### Ge4Te2SeS (C2/m): setting the lattice parameter a by pressure

At what pressure does the lattice parameter a of Ge4Te2SeS (C2/m) reach 13.03 Å, within 0.01 Å? Calculations with LDA in VASP 6.6.1 answer this. Each run must use one of the listed settings. These are 0, 1, 2 and 3 GPa.

We start at 0 GPa. The result is 13.17 Å. Our value is too high. Because pressure usually shortens the lattice parameters, the search moves toward 2 GPa. That run gives 13.03 Å. That is close enough to 13.03 Å. The search stops after two runs.